Matching a required surface energy within a set of films that contain yttrium

Search over 10 films that contain yttrium for a surface energy of 0.742 J/m², to within 0.050 J/m². Calculations: MACE-MPA-0 in MACE, one crystal at a time. Previously calculated mean nearest-neighbour distance per candidate:

| candidate | crystal structure | film | mean nearest-neighbour distance (Å) |
|---|---|---|---|
| YScSb(100) | P4/nmm | 6.4 Å | 3.0353 |
| YTaO4(100) | P2_1 | 5.1 Å | 1.9987 |
| LaYS3(11-20) | P3m1 | 4.5 Å | 2.6373 |
| Y2ScInN4(010) | Cm | 6.8 Å | 2.1575 |
| CaYAgGe(100) | C2/m | 11.0 Å | 2.8895 |
| YClO(100) | P4/nmm | 5.8 Å | 2.3512 |
| LaY3P4(100) | I4/mmm | 11.6 Å | 2.8137 |
| YBi(001) | rock salt | 19.0 Å | 3.1339 |
| YNi2B2C(100) | I4/mmm | 5.3 Å | 1.8433 |
| Y2ZrCdO6(001) | P2_1/c | 8.6 Å | 2.1216 |

Guide for the search: among films that contain yttrium, the mean nearest-neighbour distance and the surface energy have mostly moved in opposite directions in earlier results, a larger mean nearest-neighbour distance going with a lower surface energy.

Began with Y2ZrCdO6(001) and got 1.152 J/m².

Since the last result is too high, tried YClO(100) (a larger mean nearest-neighbour distance, 2.3512 Å) and got 0.768 J/m².

This crystal meets the target of 0.742 J/m². Search ended after two runs.